This search looked for a crystal among 11 crystals of space group R-3m with a minimum direct gap of 2.662 eV, within 0.080 eV. The minimum direct gap was computed one candidate at a time, with PBE in GPAW. All crystals had first been relaxed with PBEsol, and these structures were then used for the calculations. The following table lists the candidates with their mean atomic mass, which did not need to be calculated.

```
candidate   mean atomic mass (u)
YTlS2                       89.4
LiPt2S3                     82.2
BaHgF4                      69.0
Sr2SO                       55.8
Si3Ge3N8                    29.6
YCuO2                       46.1
Zn2Al3InO8                  32.5
LiAgF2                      38.2
SnPbTe2                    145.3
NaPt2S3                     84.9
CuRhO2                      49.6
```

The choice was guided by earlier results for crystals of space group R-3m, in which a higher mean atomic mass was mostly found together with a smaller minimum direct gap.

I started with Si3Ge3N8, which gave 2.824 eV. Since the result was above the target, I moved to a higher mean atomic mass and took Zn2Al3InO8 (32.5 u). This gave 2.993 eV. Contrary to the rule of thumb, the result for Zn2Al3InO8 was further from the target. So the mean atomic mass was not all that counted, and I carried on with the search. To bring the value down, a candidate with a higher mean atomic mass was needed. The choice was YCuO2, at 46.1 u, and its result was 2.723 eV. This matched the target of 2.662 eV, and the search was stopped.